Searching crystals that contain sodium for a given volume per atom

The question now is which of 12 crystals that contain sodium has a volume per atom of 21.5 Å³, to within 0.6 Å³. I calculate the volume per atom with PBE+D3(BJ) in VASP 6.6.1, one candidate at a time.

The table below lists the mean atomic mass of each candidate, which is already known.

```
candidate      structure  mean atomic mass (u)
Ba3Na3BiP2           P-6                  83.5
Na2CuBr2Cl          P3m1                  50.8
NaGaS2             P-6m2                  39.2
Na2Se       antifluorite                  41.7
Na2Tl2Br2O        I4/mmm                  90.1
NaS2               I-42d                  29.0
NaLiH2            P4/mmm                   8.0
NaGaTeSe             R3m                  74.8
NaSn2             I4/mmm                  86.8
NaInI4              P3m1                 107.6
NaHS                Pbcm                  18.7
NaHS              P4/nmm                  18.7
```

Among crystals that contain sodium, a higher mean atomic mass has mostly gone with a larger volume per atom in earlier results, so I let that steer the search. Starting with NaSn2, I get 26.5 Å³. That is too high, so I turn to a crystal with a lower mean atomic mass: Na2CuBr2Cl, at 50.8 u. It gives 21.9 Å³. That meets the target 21.5 Å³ within the tolerance, so the search ends with this crystal.